Tuning the mean nearest-neighbour distance of AuBr (P4_2/ncm) through the biaxial strain in the (001) plane

This search looks for the biaxial strain in the (001) plane at which the mean nearest-neighbour distance of AuBr (P4_2/ncm) equals 2.4991 Å, with a tolerance of 0.0010 Å. The calculations are done with PBE+D3(BJ) in VASP. The accessible settings are limited to -2.4, -1.2, 0, +1.2 and +2.4 %.

The search begins at 0 %, which gives 2.4846 Å. This is too low, and one run does not show which direction to take. A second run at +2.4 % gives 2.4719 Å.

The last two runs, joined by a straight line, meet the target near -2.7 %. Of the available settings, -2.4 % is closest. It gives 2.4992 Å. The search ends here, after three runs. The result is within the tolerance.